Using PBE in VASP 6.6.1, the ionisation energy is calculated for candidates from a set of 13 films with (10-10) faces that contain selenium, one after another, until one reaches 5.62 eV within 0.05 eV.

Earlier calculations give the band gap of each candidate, as listed in the following table.

| candidate | crystal structure | film | band gap (eV) |
|---|---|---|---|
| Pb6SeS5(10-10) | P-3m1 | 11.1 Å | 0.9 |
| SnPb2Te2Se(10-10) | P-3m1 | 15.7 Å | 0.5 |
| Zn3Te2Se(10-10) | – | 11 Å, Se at the surface | 1.4 |
| Mg6Te2SeS3(10-10) | P31m | 12.8 Å | 2.5 |
| MgCdSe2(10-10) | P6_3mc | 11.2 Å | 1.2 |
| Zn3SeS2(10-10) | – | 10 Å, Se at the surface | 1.8 |
| MgZnSe2(10-10) | P6_3mc | 3.6 Å | 2.4 |
| Pb3Te2Se(10-10) | P-3m1 | 11.8 Å | 0.5 |
| CdSe(10-10) | wurtzite | 7.6 Å | 1.3 |
| AlInSe3(10-10) | R32 | 5.9 Å | 1.2 |
| Zn4SeS3(10-10) | – | 13 Å, Se at the surface | 1.7 |
| MgCd2Se3(10-10) | P6_3mc | 7.5 Å | 1.6 |
| Mg3Te2Se(10-10) | P6_3mc | 11.7 Å | 2.1 |

For films with (10-10) faces that contain selenium, earlier results show a general trend: where the band gap is larger, the ionisation energy is mostly higher. This trend guides the choice.

For the first candidate, Pb6SeS5(10-10), the calculated ionisation energy is 4.87 eV.

The value falls short of the target. The next choice is Zn3SeS2(10-10), which has a larger band gap of 1.8 eV, and the calculation gives 5.52 eV.

The result lies below the target, so the search turns to Mg3Te2Se(10-10), whose band gap of 2.1 eV is larger. Its calculated value is 5.67 eV.

This crystal meets the target of 5.62 eV within the tolerance, and the search ends after three runs.